Finding the biaxial strain in the (001) plane that gives LuS (rock salt) a chosen volume per atom

The question is which biaxial strain in the (001) plane gives LuS (rock salt) a volume per atom of 19.329 Å³, with a tolerance of 0.040 Å³. Runs with WC in SIESTA settle it. The setting must come from the list -0.75, 0, +0.75 and +1.5 %, as these are the only values at which a run is possible.

We start the search at 0 %, which gives 18.820 Å³. The value so far is too low. Since stretching a crystal usually gives it more volume, the next run moves to +0.75 %, which gives 19.081 Å³.

Drawing a straight line through the last two results, we expect the target at about +1.46 %. The nearest setting we can use is +1.5 %, which yields 19.332 Å³. The value falls within the tolerance, which concludes the search.